Exercise: finding a target bulk modulus among crystals that contain phosphorus

Which of 13 crystals that contain phosphorus has a bulk modulus of 114.2 GPa, to within 3.0 GPa? The bulk modulus is calculated for one candidate at a time, with PET-MAD-S 1.6 in UPET.

The following table gives the mean nearest-neighbour distance for each candidate, as found in earlier calculations.

| candidate | structure | mean nearest-neighbour distance (Å) |
|---|---|---|
| InBSbP | Pmm2 | 2.2144 |
| In4Sb3P | Cm | 2.6942 |
| Ga4InBi3P2 | R3m | 2.5356 |
| GaBP2 | Cm | 2.0722 |
| CdSnP2 | I-42d | 2.5383 |
| Ga4SbAs2P | R3m | 2.4437 |
| Al2GaIn2B3P8 | Pm | 2.1752 |
| Rb4PCl | P-6m2 | 3.3569 |
| CdPbP2 | R3m | 2.5701 |
| LiTaAlP3 | Ama2 | 2.3933 |
| Nb4P4SeS3 | C2 | 2.4788 |
| Al3Ga2As2P3 | Imm2 | 2.3835 |
| TaNbAsP | Pm | 2.5496 |

To guide the choice, we rely on earlier results for crystals that contain phosphorus: where the mean nearest-neighbour distance is larger, the bulk modulus is mostly lower.

The search begins with CdPbP2, for which the result is 53.7 GPa. The value lies below the target, and the next choice is therefore GaBP2, with a smaller mean nearest-neighbour distance of 2.0722 Å. Its result is 115.0 GPa. That matches the target of 114.2 GPa within the tolerance, and the search is complete after two runs.